The search seeks, among 13 crystals of two elements, one with a density of 8.0 g/cm³ to within 0.3 g/cm³, calculating each candidate in turn with PBE+rVV10L in VASP. The candidates, with their known mean atomic mass:

| candidate | mean atomic mass (u) |
|---|---|
| La3In (Cu3Au type) | 133 |
| MoP (WC type) | 63 |
| IrSn2 (fluorite) | 143 |
| Pb4As (I4/mmm) | 181 |
| ZrW2 (cubic Laves) | 153 |
| WS2 (P6_3/mmc) | 83 |
| RhTe2 (CdI2 type) | 119 |
| NbN (WC type) | 53 |
| NbN (zinc blende) | 53 |
| MoSe2 (R3m) | 85 |
| SnO2 (fluorite) | 50 |
| AuPt (CsCl type) | 196 |
| LaHg (CsCl type) | 170 |

The choice is guided by earlier results for crystals of two elements, in which the density is mostly higher where the mean atomic mass is higher.

The first candidate, WS2, gives a density of 7.5 g/cm³. To raise the result, MoSe2, with a higher mean atomic mass of 85 u, is calculated next: 6.7 g/cm³. MoSe2 moves the result away from the target, so more than mean atomic mass matters. Since the value is too low, RhTe2 follows, with its higher mean atomic mass of 119 u. The result is 8.2 g/cm³. This meets the target of 8.0 g/cm³ within the tolerance, so the crystal is the one looked for.